Goal: among 12 crystals that contain mercury, find one whose volume per atom is 18.33 Å³ within 0.50 Å³. Method: r2SCAN+SOC calculations in the unnamed plane-wave code, one candidate after another.

We already know the mean atomic mass of each candidate. These values are listed here.

<table>
<tr><th>candidate</th><th>structure</th><th>mean atomic mass (u)</th></tr>
<tr><td>BeCdHgSe3</td><td>P3m1</td><td>93</td></tr>
<tr><td>HgZnTe2</td><td>P6_3mc</td><td>130</td></tr>
<tr><td>ZnHgSe2</td><td>P6_3mc</td><td>106</td></tr>
<tr><td>Hg4SeS3</td><td>P3m1</td><td>122</td></tr>
<tr><td>Be4HgSe4S</td><td>Imm2</td><td>58</td></tr>
<tr><td>Na2MgHg</td><td>P6_3/mmc</td><td>68</td></tr>
<tr><td>Zr4Ti4Ag3Hg</td><td>I4mm</td><td>90</td></tr>
<tr><td>HgCdSe2</td><td>Cm</td><td>118</td></tr>
<tr><td>HgZnTe2</td><td>P-4m2</td><td>130</td></tr>
<tr><td>Hg2TeSe</td><td>R3m</td><td>152</td></tr>
<tr><td>InHg</td><td>R-3m</td><td>158</td></tr>
<tr><td>Cu2HgGeS4</td><td>I-42m</td><td>66</td></tr>
</table>

Earlier results for crystals that contain mercury show that those with a higher mean atomic mass mostly have a larger volume per atom. This rule guides the choice of the next candidate. The first candidate is HgCdSe2. Its volume per atom comes out as 29.05 Å³. To lower the result, we choose a lower mean atomic mass. The candidate Be4HgSe4S (58 u) gives 18.64 Å³. The value is within the tolerance. This crystal is therefore the one sought, and the search ends after two runs.